The task is to find, among 15 crystals that contain gadolinium, one with a maximum zone-centre phonon frequency without LO shift of 645.3 cm⁻¹, within 20.0 cm⁻¹. Candidates are calculated one by one with PBE in the unnamed code. From earlier calculations, the volume per atom is known for every candidate. It is listed below.

| candidate | structure | volume per atom (Å³) |
|---|---|---|
| GdPd2P2 | I4/mmm | 16.89 |
| Gd2O3 | P-3m1 | 14.45 |
| GdYSb2 | R-3m | 30.36 |
| NaGdO2 | I4_1/amd | 14.54 |
| GdTaO4 | P2/c | 12.94 |
| GdCdHgPt | F-43m | 21.82 |
| Gd2AlGaO6 | R-3 | 11.05 |
| GdGaO3 | R3c | 11.77 |
| GdGa3O6 | C2/m | 12.98 |
| LaGd3O6 | Pm | 15.01 |
| GdLuIn2 | Heusler | 26.46 |
| Gd2O3 | R-3c | 15.55 |
| EuGdO2 | R3m | 19.96 |
| GdPdRuSi2 | I-4m2 | 16.96 |
| GdNi2Ge2 | I4/mmm | 16.52 |

In crystals that contain gadolinium, the maximum zone-centre phonon frequency without LO shift is mostly lower where the volume per atom is larger. Earlier results show this, and we use it to choose.

First candidate: GdNi2Ge2, giving 248.3 cm⁻¹. The last result is too low. So a crystal with a smaller volume per atom is next: Gd2AlGaO6, with 11.05 Å³. It gives 702.1 cm⁻¹. A straight line through the last two results puts the target at a volume per atom of about 11.73 Å³. Of the candidates left, GdGaO3 comes nearest, at 11.77 Å³. It gives 646.6 cm⁻¹. The tolerance is met, so this is the crystal we wanted.